Which of the 11 films that contain tungsten reaches a density of states near the Fermi level of 0.75 states/eV per atom, within 0.01 states/eV per atom, follows from calculations with LDA in VASP 6.6.1, run for one candidate at a time. For each candidate, the mean nearest-neighbour distance is already known from earlier calculations:

```
candidate,crystal structure,film,mean nearest-neighbour distance (Å)
WMoSi4(100),C2/m,11.7 Å,2.537
RuWN2(11-20),P3m1,8.5 Å,1.947
NbWO4(100),Cmmm,3.5 Å,1.937
WSiGe(110),I4mm,11.6 Å,2.544
TaWN2(11-20),P3m1,7.5 Å,1.986
TiWO4(100),I-4m2,3.9 Å,1.848
NbWB2(010),Amm2,8.0 Å,2.051
NbWMo(010),Fmm2,6.7 Å,2.696
WP2(010),Cmc2_1,11.1 Å,2.267
Al5W(10-10),P6_322,4.2 Å,2.605
TaW5(100),P2/m,10.9 Å,2.616
```

For films that contain tungsten, earlier results link a larger mean nearest-neighbour distance to a higher density of states near the Fermi level in most cases. The choice of the next candidate follows this trend. Starting with TaWN2(11-20), the search obtains 0.47 states/eV per atom. Too low. A candidate with a larger mean nearest-neighbour distance follows, namely WMoSi4(100) at 2.537 Å, and yields 0.41 states/eV per atom. WMoSi4(100) moves the result away from the target, which shows that the mean nearest-neighbour distance alone does not decide the outcome. Since the value lies below the target, the search picks NbWMo(010), whose mean nearest-neighbour distance of 2.696 Å is larger. It gives 1.03 states/eV per atom. A straight line through the last two results reaches the target at a mean nearest-neighbour distance near 2.624 Å. Nearest among those left is TaW5(100) (2.616 Å), with a result of 0.78 states/eV per atom. By a linear estimate, the target corresponds to a mean nearest-neighbour distance of about 2.606 Å. Of the candidates left, Al5W(10-10) with 2.605 Å comes closest and returns 0.75 states/eV per atom. The search ends here, after five runs, with this crystal as the answer.